### Searching among crystals that contain oxygen for a chosen band gap

One at a time, 12 crystals that contain oxygen are examined with LDA in CP2K to find a crystal whose band gap comes to 1.41 eV, within 0.10 eV. Before these calculations, the structures were relaxed with a different method, PBEsol. The table below gives the known mean atomic mass of every candidate.

| candidate | structure | mean atomic mass (u) |
|---|---|---|
| GaIn3O6 | R3 | 51 |
| AlGaO3 | R-3c | 29 |
| Mg2ZrTiO6 | I4mm | 28 |
| Zr3TiO8 | I-42m | 37 |
| NaYPb2O6 | P4/mmm | 62 |
| LaCoO3 | Imma | 49 |
| La3Al2FeO9 | P4/mmm | 45 |
| ZnGa2O4 | spinel | 38 |
| La2CoO4 | Cmce | 57 |
| Al2SnO5 | Cmcm | 32 |
| Al2SiO5 | Cmcm | 20 |
| CdSnO3 | R-3 | 56 |

In crystals that contain oxygen, as earlier calculations show, a higher mean atomic mass mostly coincides with a smaller band gap. The search takes this tendency as its guide.

For Mg2ZrTiO6, the first crystal examined, the result is 2.78 eV. With the value above the target, ZnGa2O4 is chosen for its higher mean atomic mass of 38 u. Its result is 2.45 eV. The result exceeds the target, and the search turns to a higher mean atomic mass. The choice is LaCoO3, at 49 u, which yields 0.00 eV. A linear estimate from the last two results gives a mean atomic mass of about 43 u. La3Al2FeO9 is nearest among those left. Its mean atomic mass is 45 u, and it gives 0.00 eV. After four runs, the search closes without a match. Taken together with the rule that guided it, the results point to a crystal whose mean atomic mass lies between 38 u and 45 u, yet none of the remaining candidates falls in that range. The nearest result was that of ZnGa2O4, at 2.45 eV.